This section follows a search for the biaxial strain in the (10-10) plane at which the density of Nb2CN (R-3m) equals 8.176 g/cm³ within 0.010 g/cm³, using PBEsol in Quantum ESPRESSO 7.5. Runs exist for -1, -0.5, 0, +0.5 and +1 % and for no other settings, so the question has to be answered on this grid.

The search begins at 0 %, where the value is 8.126 g/cm³. As stretching a crystal usually lowers its density, and the present value is too low, the search moves towards -0.5 %. With this setting we obtain 8.182 g/cm³. The result therefore meets the target of 8.176 g/cm³ within the tolerance, and we end the search.